Search over pressure for a target volume per atom in MgSn5O6 (Pm)

We have been determining, by calculation with r2SCAN+D3(BJ) in VASP, which pressure gives MgSn5O6 (Pm) a volume per atom of 16.903 Å³ to within 0.100 Å³. Our runs are restricted to 0, 2.5, 5 and 7.5 GPa, which means any answer must come from among these points.

Our starting point was 7.5 GPa, where the calculation gave 15.428 Å³.

Since pressure lowers the volume per atom, and the value found so far was too low, the search shifted to 5 GPa, where the result was 16.058 Å³.

A linear estimate from the latest two points places the target at roughly 1.6 GPa, and the run at the nearest setting, 2.5 GPa, returned 16.894 Å³.

That is close enough to the target of 16.903 Å³, and no further runs were needed.

All of the runs described above appear in the next table, listed in the sequence in which they were made.

| pressure (GPa) | volume per atom (Å³) |
|---|---|
| 7.5 | 15.428 |
| 5 | 16.058 |
| 2.5 | 16.894 |